Which pressure gives the wanted density for ZnSe (wurtzite)

The density of ZnSe (wurtzite) should come to 5.12 g/cm³, within 0.01 g/cm³. I search over the pressure, with PET-OMat-S in UPET. The available settings are 0, 0.5, 1 and 2 GPa, and nothing in between.

I start at 0 GPa. It gives 5.07 g/cm³. So far the result is too low. I know that pressure raises the density. That points to 1 GPa, and there I got 5.16 g/cm³. The last two points, joined by a straight line, put the target near 0.56 GPa. Closest available: 0.5 GPa. It gives 5.11 g/cm³. That is within the tolerance, so I stop here.